### Adjusting pressure to reach a target lattice parameter a in CoCu2Ag (P4/mmm)

At which pressure does CoCu2Ag (P4/mmm) have a lattice parameter a of 2.653 Å, to within 0.002 Å? Calculations with PET-OMat-S in UPET 0.3.1 are used to answer this. We can run the calculations at 0, 2.5, 5 and 7.5 GPa, and at no other settings.

The search begins at 0 GPa, which gives 2.666 Å.
At present the value is too high. Physics tells us that pressure usually shortens the lattice parameters, so 2.5 GPa comes next. Its result is 2.654 Å.
That is close enough to 2.653 Å, and the search stops after two runs.